### Tuning the maximum zone-centre phonon frequency without LO shift of Ba2ZrTiO6 (P4mm) by biaxial strain in the (110) plane

For Ba2ZrTiO6 (P4mm), the question was at which biaxial strain in the (110) plane its maximum zone-centre phonon frequency without LO shift would equal 805.89 cm⁻¹, to within 3.00 cm⁻¹. Runs with PBEsol in the unnamed code were made to answer it. The calculations were restricted to the settings -3, -2, -1 and 0 %, and no other values were accessible.

The first value obtained, at -2 %, was 782.49 cm⁻¹. The value lay below the target, but one run did not indicate the direction of change. A second run at -1 % gave 765.19 cm⁻¹.

Drawing a straight line through the last two results placed the target near -3.4 %. The closest setting available was -3 %, and it gave 805.14 cm⁻¹. This met the target within the tolerance, which concluded the search.